**How I found the share of Se replaced by S for a chosen lattice parameter a in PbSe (single layer)**

I searched for the share of Se replaced by S at which the lattice parameter a of PbSe (single layer) comes to 3.900 Å, with a tolerance of 0.006 Å, running PET-OMAD-S in UPET 0.3.1. Keep in mind that I can only compute at 0, 37.5, 50, 75 and 100 %.

First I tried 75 %. That gives 3.929 Å.

The value is above the target, and with a single point I can't tell the direction, so I tried 100 % next, which gives 3.898 Å.

That is within the tolerance, so I stopped there.

An interpolation between the runs puts the exact value of 3.900 Å at about 98.4 %.